Which of 14 crystals of space group P3m1 that contain carbon has a lattice parameter a of 3.412 Å, within 0.030 Å? The lattice parameter a is calculated with rev-vdW-DF2 in VASP for one candidate at a time. Candidates and their known mean atomic mass:

| candidate | mean atomic mass (u) |
|---|---|
| Ta3Ge2Sn3C4 | 91.02 |
| SiGe8C7 | 43.33 |
| SiGe4C3 | 44.33 |
| Zr3Ta3Ge2C4 | 84.15 |
| HfPbCO | 103.42 |
| Hf2Si4Ge3C3 | 60.27 |
| SiGe7C8 | 39.54 |
| Ge2SnPb2C | 115.06 |
| SiPb7C8 | 98.41 |
| SiSn7C8 | 59.70 |
| Si8GeC7 | 23.84 |
| SiGeSn3C3 | 61.61 |
| HfSi7Ge4C4 | 44.60 |
| SnPbSeC | 104.22 |

The choice relies on earlier results for crystals of space group P3m1 that contain carbon: where the mean atomic mass is higher, the lattice parameter a is mostly larger.

1. First candidate: SiGe4C3. Its lattice parameter a is 3.251 Å.
2. That is too low. Next comes a crystal with a higher mean atomic mass: Hf2Si4Ge3C3, at 60.27 u. It gives 3.305 Å.
3. A straight line through the last two results puts the target at a mean atomic mass of about 91.85 u. Nearest among those left: Ta3Ge2Sn3C4 (91.02 u), giving 3.392 Å.

This is the crystal that was sought. The search ends.